Search over pressure for a target band gap in WMoS4 (P-6m2)

At what pressure does the band gap of WMoS4 (P-6m2) come to 1.27 eV, within 0.01 eV? To answer this, we carried out HSE06 calculations with the unnamed plane-wave code. The geometries entering these calculations come from a prior relaxation with PBE+D3(BJ). Only the settings 0, 0.5, 1 and 1.5 GPa are accessible in these calculations.

The search begins at 0 GPa, with a result of 1.32 eV. Because the first run was made at an extreme setting and its value came out too high, the search can move in one direction only. With 1 GPa, the result is 1.24 eV. Fitting a straight line to the last two points gives an estimate of about 0.62 GPa. The next run is at the nearest available setting, 0.5 GPa, and gives 1.27 eV. With this, the target of 1.27 eV is met within the tolerance, and the search is finished after three runs.